This search looks for the biaxial strain in the (010) plane that brings the band gap of TiBr2F2 (Cmmm) to 0.42 eV. A deviation of up to 0.01 eV is accepted. All runs use PBE+D3(BJ) in GPAW. Runs were possible only at the settings -2, -1, 0, +1 and +2 %.

We begin at +2 %. The result is 0.65 eV. Since the first setting lies at one end of the range, a result that is too high leaves only one side open. The search moves to 0 %. This run gives 0.54 eV. By a linear estimate, the target lies at roughly -2.2 %. The run is made at -2 %, the nearest available setting. It returns 0.42 eV. The result is within the tolerance. No further runs are needed.